Finding the shear strain between [001] and [100] that gives MgSiAs2 (I-42d) a chosen band gap

We look for the shear strain between [001] and [100] at which the band gap of MgSiAs2 (I-42d) reaches 1.810 eV, within 0.010 eV, using DD-RSH-CAM in the unnamed plane-wave code. All crystal structures used here come from an earlier relaxation with r2SCAN. Runs can only be done at 0, +1.8, +3.6 and +5.4 %.

First, at 0 %: 1.860 eV. Since the opening run used a limiting setting and its value was too high, only one side is left to try. Running +1.8 % next gives 1.842 eV. Next, a linear estimate: about +5.0 %. The nearest available setting is +5.4 %, and it gives 1.712 eV. Next comes +3.6 %, between +1.8 % and +5.4 %, where the target lies. It gives 1.790 eV. Neither +1.8 % nor +3.6 %, which are neighbours among the available settings, gives a result within the tolerance, although 1.810 eV lies between the two. Of these, +3.6 % is closer, with 1.790 eV. A linear estimate places the target near +2.9 %.